# Finding a target transverse speed of sound among crystals of four elements

We look for a crystal with a transverse speed of sound of 3.083 km/s, allowing 0.090 km/s, among 14 crystals of four elements. One candidate at a time is calculated with MACE-MPA-0 in MACE 0.3.16. Values of the volume per atom for all candidates, known from earlier calculations, are given here.

```
candidate    structure  volume per atom (Å³)
Mn2CdSe2S         Imm2                26.375
WMoSi2Ge2         P4mm                14.444
Zr2HfSi3C6        P31m                13.317
Zn4Hg4Se3S5         Cm                24.775
ScAl3Cd2O8        R-3m                11.380
ScFe2BiO6           R3                12.260
HfGeSn2O8         Pmmm                11.973
Ba2CaWO6         Fm-3m                15.474
Zn4Cd2Se3S3         Cm                23.850
K2SrC2O6          R-3m                15.675
Si2Ge2SnC         P3m1                19.942
Li6BrClO2       P4/mmm                12.412
ZrSi5Ge2C4          R3                14.046
ZrHfVN3           Imm2                11.203
```

For crystals of four elements, previous results suggest a simple guide: where the volume per atom is larger, the transverse speed of sound is mostly lower. The candidates are picked with this in mind.

We begin with ZrSi5Ge2C4. Its transverse speed of sound comes out as 3.501 km/s. The value is too high. A larger volume per atom should help, so K2SrC2O6 (15.675 Å³) is next. Its result is 2.674 km/s. The last two points, on a straight line, reach the target at a volume per atom near 14.869 Å³. The nearest candidate still untried is WMoSi2Ge2 (14.444 Å³), which gives 4.025 km/s. A linear estimate through the last two results gives a volume per atom of about 15.302 Å³. Next is Ba2CaWO6, with 15.474 Å³, the closest among the remaining candidates. The result is 3.077 km/s. This crystal is the one that was looked for, so the search ends here.